This entry searches 14 crystals of two elements for one with an electronic permittivity of 6.88, within 0.30. Candidates are calculated one by one with LDA in Quantum ESPRESSO 7.5. Relaxation of the structures was done earlier, with PBE. Band gap for each candidate, from earlier calculations:

```
candidate,band gap (eV)
La2O3 (P-3m1),3.755
AlAs (zinc blende),1.413
SiO2 (P3_221),5.460
SiO2 (P3_121),5.460
BN (wurtzite),4.979
HfO2 (I4_1/amd),4.385
Li2O (antifluorite),4.809
LiI (wurtzite),4.062
Si3N4 (I-43d),3.900
TiO2 (I4_1/amd),2.021
AlN (zinc blende),3.247
BAs (wurtzite),1.084
B6Sb (R-3m),1.998
BAs (zinc blende),1.144
```

For crystals of two elements, earlier results indicate that the electronic permittivity is mostly lower where the band gap is larger. The search uses this to decide which candidate to try. The search starts with B6Sb. The result is 8.43. Too high, so the search moves to a larger band gap. AlN has 3.247 eV and gives 4.57. By a straight line through the two latest results, the target lies near a band gap of 2.500 eV. TiO2 is closest among the rest, at 2.021 eV, and gives 6.80. That matches 6.88. Search done after three runs.